### Selection of crystals that contain nitrogen by refractive index at 589 nm with excitons

Question: which of 13 crystals that contain nitrogen has a refractive index at 589 nm with excitons of 1.76, within 0.04? Method: G0W0+BSE in VASP, one candidate per run. The crystal structures had been relaxed with r2SCAN before these calculations.

The mean atomic mass of each candidate is already known and listed below.

```
candidate	structure	mean atomic mass (u)
LiN3	C2/m	12
GaAlN2	Pmc2_1	31
Sc2AlInN4	C2/m	36
ZnCN2	R-3m	26
NaN3	C2/m	16
BaCN2	R-3m	44
Zr2CN4	P-3m1	36
AlB2N3	Imm2	15
Sc2GaInN4	C2/m	41
AlGa2N3	Imm2	35
ZnGa2GeN4	I-42m	42
GaAl3N4	P3m1	26
ZnGa2SiN4	I-42m	36
```

Within crystals that contain nitrogen, the refractive index at 589 nm with excitons is mostly higher where the mean atomic mass is higher. Earlier results show this trend. It guides which candidate comes next.

The first candidate is GaAl3N4. Its refractive index at 589 nm with excitons comes out at 2.18. Too high. AlB2N3 is chosen next for its lower mean atomic mass of 15 u. The result is 2.14. Above the target. The search turns to LiN3, whose mean atomic mass is 12 u, a lower value. Its result is 1.73. The search ends with this crystal, after three runs. Its result is within the tolerance.